We now ask at which biaxial strain in the (001) plane the density of GeSn (I2_12_12_1) reaches 5.33 g/cm³, to within 0.01 g/cm³, and we answer this with calculations using PET-OMat-S in UPET 0.3.1. Here the choice is limited: a run can be performed at -2.4, -1.6, -0.8 and 0 %, and at no other setting.

The search opens with a run at 0 %, which gives 5.30 g/cm³.

We know that stretching a crystal usually lowers its density. With the current value too low, this points us toward −0.8 %, and the run there gives 5.35 g/cm³. Between the neighbouring settings −0.8 % and 0 % the result passes through the target of 5.33 g/cm³, but neither of them lands within the tolerance. The best we can offer is −0.8 %, at 5.35 g/cm³. A straight line through the two results suggests that the target corresponds to roughly −0.48 %.